# Using biaxial strain in the (100) plane to adjust the maximum zone-centre phonon frequency without LO shift of VSi2 (Fddd)

Calculations with r2SCAN in the unnamed code are used to answer one question: at which biaxial strain in the (100) plane does VSi2 (Fddd) reach a maximum zone-centre phonon frequency without LO shift of 489.97 cm⁻¹, within 1.00 cm⁻¹? The available settings are limited to -1.5, -1, -0.5 and 0 %. Other settings cannot be computed.

The search begins at 0 %, and this run gives 481.60 cm⁻¹. The opening run, at one extreme of the settings, fell short of the target. Because of this, only settings on one side are left. We try -1 % next and obtain 497.10 cm⁻¹.

From the last two points, a straight line predicts the target at roughly -0.54 %. At -0.5 %, the nearest available setting, we get 489.29 cm⁻¹. This is within the tolerance of the target, so the search ends after three runs.